# Matching a wanted effective electron mass within crystals that contain carbon

Target: an effective electron mass of 0.30 mₑ within 0.02 mₑ, among 10 crystals that contain carbon. Each candidate is calculated in turn with PBEsol in Quantum ESPRESSO.

Earlier calculations give the following values of minimum direct gap for the candidates:

<table>
<tr><th>candidate</th><th>structure</th><th>minimum direct gap (eV)</th></tr>
<tr><td>CaCN2</td><td>R-3m</td><td>4.27</td></tr>
<tr><td>GeC5</td><td>P3m1</td><td>2.49</td></tr>
<tr><td>LiSe2C</td><td>P2_1/c</td><td>0.80</td></tr>
<tr><td>ZnCN2</td><td>I-42d</td><td>3.88</td></tr>
<tr><td>Si2CSO</td><td>Cc</td><td>2.75</td></tr>
<tr><td>GeC</td><td>P3m1</td><td>3.15</td></tr>
<tr><td>Si4SnC5</td><td>I-4m2</td><td>1.12</td></tr>
<tr><td>CuCSN</td><td>P6_3mc</td><td>2.26</td></tr>
<tr><td>HfSiCO6</td><td>P1</td><td>4.74</td></tr>
<tr><td>Na2Mg2CS</td><td>P4mm</td><td>0.88</td></tr>
</table>

In earlier results for crystals that contain carbon, the effective electron mass is mostly larger where the minimum direct gap is larger. Candidates are chosen accordingly. The search starts with Si2CSO, whose effective electron mass comes out as 0.63 mₑ. Too high. Next is CuCSN, whose minimum direct gap is smaller at 2.26 eV, giving 0.77 mₑ. Contrary to the rule of thumb, the value for CuCSN departs from the target. Other factors than minimum direct gap matter, and the search goes on. To bring the value down, Na2Mg2CS with a smaller minimum direct gap (0.88 eV) is calculated next: 0.17 mₑ. A straight line through the last two points calls for a minimum direct gap of about 1.18 eV. Si4SnC5, whose minimum direct gap is 1.12 eV, comes nearest and gives 0.29 mₑ. The value falls inside the tolerance, so the search stops with this crystal.